Of 9 point defects in crystals that contain hydrogen, one with a change in volume per atom of 6.4 %, within 0.3 %, is sought. Each candidate is calculated in turn with PBE+D3(BJ) in VASP.

For each candidate, the distance to the site's neighbours is already available from earlier calculations:

```
candidate,crystal structure,defect,mean distance to neighbours (Å)
CdH2O2,P-3m1,"P-doped, −1.6% biaxial strain in the (0001) plane, cell of 30 atoms",1.41
LiH2N,P4_2/ncm,6.25% Mn,2.31
CuH2SO5,P-1,10% N,1.56
SrH4O3,Pmc2_1,"Ba-doped, cell of 32 atoms",3.02
LiHO,P4/nmm,"Pb-doped, −1% biaxial strain in the (001) plane, cell of 24 atoms",2.34
AlHO2,Cmc2_1,"12.5% Si, +0.8% biaxial strain in the (010) plane",1.84
H2O,I4_1/amd,6.25% N,1.04
Ga3P3H2,R3m,"As-doped, cell of 32 atoms",1.52
CaH2O2,P-3m1,"N-doped, cell of 30 atoms",1.03
```

Among point defects in crystals that contain hydrogen, a larger distance to the site's neighbours has mostly gone with a larger change in volume per atom in earlier results. The choice of candidate follows this trend.

First candidate: AlHO2 with 12.5% Si, with a change in volume per atom of 3.1 %.

Too low. Next candidate, larger in distance to the site's neighbours: Pb-doped LiHO (2.34 Å), with 6.5 %.

The target is 6.4 %, and this crystal meets it. Total: two runs.